Using PBEsol in VASP 6.6.1, we search for the share of In replaced by Al that gives In4Sb3As (P-43m) a bulk modulus of 50.9 GPa, within 0.6 GPa. At settings other than 0, 25, 50, 75 and 100 %, no runs could be done.

A first run at 25 % results in 46.7 GPa. This lies below the target. To find out which way to go, a second run is made at 0 %, and it gives 45.2 GPa. From a straight line through the last two runs, the target should be reached near 95 %. The run at 100 %, the nearest available setting, gives 57.6 GPa. The last two runs give a linear estimate of about 46 %. The nearest setting to this is 50 %, where the result is 51.2 GPa. This is within the tolerance, so the search ended after four runs.